Finding the strain along [11-20] under uniaxial stress that gives PtSn (NiAs type) the wanted uniaxial stress

The goal is a uniaxial stress of -0.98 GPa, within 0.10 GPa, for PtSn (NiAs type). The setting to adjust is the strain along [11-20] under uniaxial stress, and each run uses PBE in VASP. The settings that can be run are -2, -1, +1 and +2 %, and nothing in between.

We start at +2 % and obtain 1.24 GPa. So far the result is too high, and it is known that more stretching needs more tensile stress. The search therefore continues with -1 % and obtains -0.41 GPa. Next, a linear estimate from the last two runs gives about -2.0 %, so the run is made at -2 %. It gives -0.93 GPa. Since this is within the tolerance, no further runs are needed. In total the search took three runs.